# Setting the band gap of BN (P-6m2) by adjusting the share of B replaced by Al

The aim is to find the share of B replaced by Al giving BN (P-6m2) a band gap of 4.36 eV, accurate to 0.10 eV. Each run is an r2SCAN calculation in the unnamed plane-wave code. For the structures, we used geometries relaxed with rVV10. The set of possible runs is fixed: 0, 16.7, 66.7, 83.3 and 100 %.

The first run, at 83.3 %, gives 2.68 eV. That falls short of the target. To find out which way to go, we add a run at 66.7 %, and it gives 2.99 eV. The result moved towards the target without reaching it, so 16.7 %, further along, is next. It yields 4.35 eV. The result lies within the tolerance, which ends the search after three runs.